# Tuning the density of ZrTa2NbN4 (Cmmm) by pressure

Using r2SCAN in VASP, we looked for the pressure at which the density of ZrTa2NbN4 (Cmmm) comes to 11.47 g/cm³, allowing a deviation of 0.01 g/cm³. The available runs are restricted to 0, 1.5, 3 and 4.5 GPa, and intermediate settings were not computed.

We started at 0 GPa, which gives 11.37 g/cm³. It is known that pressure raises the density. As the value so far is too low, the search turned to 1.5 GPa, where the result was 11.42 g/cm³. A linear estimate from the last two runs points to about 3.0 GPa. We used 3 GPa, as near to this as possible, and found 11.47 g/cm³. This lies within the tolerance around the target of 11.47 g/cm³, so the search ends after three runs.